Using PBEsol in the unnamed code, we work through 12 films that contain tungsten, one at a time, in search of a density of states near the Fermi level of 0.45 states/eV per atom within 0.02 states/eV per atom.

The table below collects the mean nearest-neighbour distance of every candidate from earlier calculations.

```
candidate       crystal structure                     film  mean nearest-neighbour distance (Å)
WB3(10-10)                   R-3m                    4.5 Å                                 1.79
TaWSi4(010)                  Cmmm                   12.0 Å                                 2.56
TaW2Si6(100)                 C2/m                    7.9 Å                                 2.55
TaNbW(001)                      –  10 Å, Ta at the surface                                 2.72
RuWO4(010)                   Cmmm                   10.2 Å                                 1.94
TaW(100)                     Cmmm                   14.4 Å                                 2.72
W2MoSi6(100)                 C2/m                    3.9 Å                                 2.44
Nb2VWO8(010)                 Cmm2                    3.4 Å                                 1.94
TiTaWC3(11-20)               P3m1                    4.6 Å                                 2.09
VW2Si6(010)                  C2/m                    6.7 Å                                 2.52
NbW2Mo3(100)                 C2/m                   14.2 Å                                 2.67
Ta2WCN2(010)                 Amm2                    4.4 Å                                 2.11
```

Among films that contain tungsten, a larger mean nearest-neighbour distance mostly goes with a higher density of states near the Fermi level, according to earlier results. The search uses this to pick the next candidate.

Our first calculation, for TaW(100), gives a density of states near the Fermi level of 0.93 states/eV per atom.

We continue with TiTaWC3(11-20), whose mean nearest-neighbour distance is smaller at 2.09 Å, because the last result is too high. This yields 0.59 states/eV per atom.

A straight line through the last two results puts the target at a mean nearest-neighbour distance of about 1.83 Å. Of the remaining candidates, WB3(10-10) comes closest, with 1.79 Å, and gives 0.36 states/eV per atom.

Since the result is too low, the next candidate has a larger mean nearest-neighbour distance. We choose RuWO4(010) (1.94 Å) and obtain 0.44 states/eV per atom.

The result matches the target within the tolerance, which identifies this crystal as the one sought.